Search for a target density among crystals of space group P6/mmm

Among 14 crystals of space group P6/mmm, I want the one whose density comes to 6.9 g/cm³ within 0.4 g/cm³. The density is calculated with BLYP in VASP 6.6.1, candidate by candidate.

For all candidates the mean atomic mass is known beforehand, as listed here:

| candidate | mean atomic mass (u) |
|---|---|
| Cr | 52.00 |
| Zr | 91.22 |
| La | 138.91 |
| ZrB2 | 37.61 |
| TiB2 | 23.16 |
| Se | 78.97 |
| Sc | 44.96 |
| Li | 6.94 |
| HfB2 | 66.70 |
| TiSi2 | 34.68 |
| Pt | 195.08 |
| Hf | 178.49 |
| Lu | 174.97 |
| Nb | 92.91 |

Earlier results for crystals of space group P6/mmm show that those with a higher mean atomic mass mostly have a higher density. I use this to choose the next candidate.

The first crystal I calculate is ZrB2, with a density of 5.9 g/cm³.

Below target, so I go to Cr, with a higher mean atomic mass of 52.00 u, and get 7.0 g/cm³.

That is the one. I stop here.